Picking, from crystals of space group C2, a crystal with a chosen effective electron mass

Suppose an effective electron mass of 0.454 mₑ is required, within 0.020 mₑ. Which of 14 crystals of space group C2 provides it? We calculate candidates one at a time, using VASP 6.6.1 with r2SCAN.

For each candidate, the band gap from earlier calculations is listed here.

```
candidate     band gap (eV)
Cd2AsP3                 0.9
HfSi2GeO8               5.3
AlAgTeS                 1.6
Cd4Hg2Te4SeS            0.5
K2GePbO4                3.3
MgBe3Ge4P8              1.3
Zn4Hg2Te4SeS            0.6
Cd2CuAg3I8              1.9
ScAl2In3N6              2.2
In2Ag2Te3S              0.6
MgCu2GeSe2S2            0.8
Si8GeSn3                0.5
Sc3Ga2InN6              2.0
HfSi3Ge2N8              2.5
```

For crystals of space group C2, a larger band gap mostly goes with a larger effective electron mass, as earlier results show. We use this to choose. For AlAgTeS, the first candidate, the result is 0.209 mₑ. As the value falls short of the target, the next candidate should have a larger band gap. This is HfSi3Ge2N8, at 2.5 eV, which gives 0.446 mₑ. Since this crystal meets the target, the search is complete after two runs.